The question addressed here is at which pressure the volume per atom of Al2GaSbAs2 (I-4m2) reaches 22.87 Å³, within 0.09 Å³, and calculations with GPAW 26.7.0 at the r2SCAN+D3(BJ) level are used to answer it. Only the settings 0, 2, 4 and 6 GPa are accessible to the calculations, which restricts the comparison to these points.

A calculation at 0 GPa provides the starting value of 24.63 Å³. The result so far was too high, and since pressure lowers the volume per atom, the next run used 2 GPa, which gave 23.97 Å³. Linear estimation from the two most recent results places the target near 5.3 GPa. The closest setting on offer is 6 GPa, where the result is 22.89 Å³. The search is complete after three runs: 6 GPa gives 22.89 Å³, which meets the target.

All of the runs mentioned in this section appear in the table below, listed in the order they were performed.

| pressure (GPa) | volume per atom (Å³) |
|---|---|
| 0 | 24.63 |
| 2 | 23.97 |
| 6 | 22.89 |